Using PBE in Quantum ESPRESSO 7.5, we searched for the biaxial strain in the (001) plane at which the volume per atom of InP (zinc blende) came to 26.208 Å³, within 0.080 Å³. Runs were possible only at the settings -4.5, -3, -1.5 and 0 %, so the calculations were limited to these values.

A first run was made at 0 %. It gave 26.389 Å³. At this point the value was too high. From physics, stretching a crystal usually gives it more volume. Following this, −3 % was run next and gave 25.601 Å³. The target was enclosed by the runs at −3 % and 0 %. A run at −1.5 %, between them, gave 26.005 Å³. The search stopped with no setting inside the tolerance. Between the neighbouring settings −1.5 % and 0 % the result passed 26.208 Å³, but neither point was near enough. The closest was 0 %, which gave 26.389 Å³. Drawing a straight line between the two results gave roughly −0.7 % for the target.